Our goal is a crystal with a Fermi velocity of 7.152 ×10⁵ m/s, allowing 0.200 ×10⁵ m/s either way. There are 15 crystals of space group F-43m to choose from, and each calculation, done with PBEsol in the unnamed code, covers one of them.

Earlier calculations give the volume per atom for each candidate, as listed here.

| candidate | volume per atom (Å³) |
|---|---|
| TaW2Mo | 16.0 |
| MnAlFeCo | 11.1 |
| TiNbMo2 | 15.8 |
| TiNbRhMo | 15.3 |
| TiIrWMo | 15.0 |
| Fe2IrSn | 14.1 |
| Fe2NiSn | 13.0 |
| AlAgPtRu | 14.6 |
| TiAlCuIr | 13.8 |
| NbNiWMo | 14.8 |
| AgAu2Pd | 16.3 |
| TiAlCuRh | 13.6 |
| TaNbW2 | 16.5 |
| TiNiCuW | 13.4 |
| Ti2TaW | 16.4 |

Among crystals of space group F-43m, a larger volume per atom has mostly gone with a higher Fermi velocity in earlier results, which tells us where to look. Starting with TiNbRhMo, we get 3.382 ×10⁵ m/s. Being below the target, the result points to a larger volume per atom. For TaNbW2 (volume per atom 16.5 Å³), the calculation gave 7.180 ×10⁵ m/s. This crystal meets the target, and we have found it after two runs.